One at a time, candidates from 12 crystals that contain iron are calculated with PBEsol in GPAW, until one shows a density of 6.572 g/cm³ within 0.200 g/cm³.

The table below gives the mean atomic mass of every candidate, which is known in advance.

| candidate | mean atomic mass (u) |
|---|---|
| ZnFeCuMo (P4mm) | 70.18 |
| CrFe2B3 (Amm2) | 32.69 |
| FeCoPdIr (Pmmm) | 103.35 |
| FeSb2 (Pnnm) | 99.79 |
| AlFeBi2O6 (R3) | 59.68 |
| CrFe3 (P4/mmm) | 54.88 |
| BaFe2AsP (I4mm) | 70.98 |
| Fe5B2 (C2/c) | 42.98 |
| In6FeMo (C2/m) | 105.09 |
| YAl8Fe4 (I4/mmm) | 40.63 |
| Mn2FePt (F-43m) | 90.20 |
| Fe3ReN (Pm-3m) | 73.55 |

In earlier results for crystals that contain iron, mean atomic mass and density have mostly risen together, a higher mean atomic mass going with a higher density. This helps decide which candidate to try.

Starting with ZnFeCuMo, the density comes out at 9.068 g/cm³. Since the value is too high, the search turns to a lower mean atomic mass, choosing Fe5B2 (42.98 u). It gives 7.628 g/cm³. To bring the value down, a crystal with a lower mean atomic mass is chosen: CrFe2B3, at 32.69 u. It gives 6.772 g/cm³. This crystal is the one that was looked for, so the search ends after three runs.